**Screening crystals that contain lead for a target volume per atom**

Which of the 12 crystals that contain lead reaches a volume per atom of 16.34 Å³, within 1.00 Å³? To answer this, PBE calculations in VASP 6.6.1 are run for one candidate at a time.

Known in advance, the mean atomic mass of the candidates is shown below.

```json
[
  {"candidate": "FePb2O4 (I4/mmm)", "mean atomic mass (u)": 76},
  {"candidate": "Pb2Se (Pn-3m)", "mean atomic mass (u)": 164},
  {"candidate": "MgPb2H6N (Fm-3m)", "mean atomic mass (u)": 46},
  {"candidate": "Zr6InPb2 (P-62m)", "mean atomic mass (u)": 120},
  {"candidate": "ZrPb2H6 (Fm-3m)", "mean atomic mass (u)": 57},
  {"candidate": "CaPb2F6 (C2/m)", "mean atomic mass (u)": 63},
  {"candidate": "Pb2O (Pn-3m)", "mean atomic mass (u)": 143},
  {"candidate": "Zr2Pb3C3 (P6/mmm)", "mean atomic mass (u)": 105},
  {"candidate": "K3Pb (Fm-3m)", "mean atomic mass (u)": 81},
  {"candidate": "CuPb (WC type)", "mean atomic mass (u)": 135},
  {"candidate": "TaPb (rock salt)", "mean atomic mass (u)": 194},
  {"candidate": "PbO2 (Pnnm)", "mean atomic mass (u)": 80}
]
```

Earlier results for crystals that contain lead show that those with a higher mean atomic mass mostly have a larger volume per atom, and this guides the choice.

For TaPb, the first candidate, the volume per atom comes out as 23.97 Å³. Since the result is above the target, the next candidate has a lower mean atomic mass. The choice is Pb2Se (164 u), which gives 46.78 Å³. The result for Pb2Se moved away from the target, against the rule of thumb, so the mean atomic mass is not all that counts. The search continues. With the result too high, MgPb2H6N is chosen for its lower mean atomic mass of 46 u. It yields 10.19 Å³. According to a straight line through the last two points, a mean atomic mass of about 66 u should meet the target. The closest remaining choice, CaPb2F6 at 63 u, gives 16.64 Å³. This crystal is the one the search was looking for, found after four runs.